Reaching a set electron affinity in GaAlAs2 (I-42d) by varying the thickness of a film with (110) faces

The question is which thickness of a film with (110) faces gives GaAlAs2 (I-42d) an electron affinity of 4.114 eV, to within 0.040 eV. I answered it with r2SCAN calculations in the unnamed code. Runs are only available at 6, 10, 14 and 18 Å.

I started at 10 Å and got 4.276 eV.

That is too high, and one run doesn't tell which way to go, so I tried 14 Å: 4.236 eV.

Right direction, but not far enough, so next is 18 Å: 4.130 eV.

Close enough to 4.114 eV, so that ends the search after three runs.

For reference, here are all the runs in the order they were made.

```json
[
  {"thickness (Å)": 10, "electron affinity (eV)": 4.276},
  {"thickness (Å)": 14, "electron affinity (eV)": 4.236},
  {"thickness (Å)": 18, "electron affinity (eV)": 4.130}
]
```